The mean nearest-neighbour distance of AlIn2SbAs2 (Imm2) depends on the biaxial strain in the (010) plane. Target: 2.5735 Å, tolerance 0.0030 Å. Each run is a PBEsol calculation in Quantum ESPRESSO 7.5. Results can be obtained only for -2.4, -1.2, 0, +1.2 and +2.4 %.

First run, at 0 %: 2.5977 Å. The value so far is too high. Since stretching a crystal usually moves its atoms apart, the next setting is -1.2 %. It gives 2.5822 Å. By a straight line through the last two results, the target lies at about -1.9 %. Closest setting: -2.4 %. It gives 2.5678 Å. No setting meets the tolerance. The target 2.5735 Å lies between the results for -2.4 % and -1.2 %, two neighbouring settings. Neither is close enough. The nearest is -2.4 %, with 2.5678 Å. A straight line between the two results reaches the target at about -1.9 %.

All runs are listed below in the order they were made.

| strain (%) | mean nearest-neighbour distance (Å) |
|---|---|
| 0 | 2.5977 |
| -1.2 | 2.5822 |
| -2.4 | 2.5678 |